Setting the density of Sc6GaBiC2 (P4/mmm) by variation of strain along [001] under uniaxial stress

Calculations (PBEsol, VASP) are used to find at which strain along [001] under uniaxial stress the density of Sc6GaBiC2 (P4/mmm) equals 5.24 g/cm³, to within 0.01 g/cm³. Only the settings 0, +1, +2 and +3 % are available for calculation.

Run 1, at 0 %: 5.32 g/cm³.

Because stretching a crystal usually lowers its density, and the value obtained so far is too high, the search was moved to +1 %. This run gave 5.28 g/cm³.

The linear estimate is about +2.0 %. Nearest setting: +2 %. Result: 5.24 g/cm³.

This falls within the tolerance, so no further settings were tried.